Calculations with PET-OMat-S in UPET were used to find the strain along [1-100] under uniaxial stress at which TiVCN (R3m) has a density of 5.565 g/cm³, within 0.005 g/cm³. Runs can only be carried out at the following settings: -2, -1, 0, +1 and +2 %.

The first run, at 0 %, gave 5.510 g/cm³. The run so far gave a value that is too low, and stretching a crystal usually lowers its density. This points towards -1 %, which was run next and gave 5.538 g/cm³.

A straight line through the last two results gives about -2.0 % for the target. The nearest available setting is -2 %, which gave 5.565 g/cm³. The tolerance is met by this value, so the search was concluded.

Below, each of the runs is listed in the order in which it was done.

<table>
<tr><th>strain (%)</th><th>density (g/cm³)</th></tr>
<tr><td>0</td><td>5.510</td></tr>
<tr><td>-1</td><td>5.538</td></tr>
<tr><td>-2</td><td>5.565</td></tr>
</table>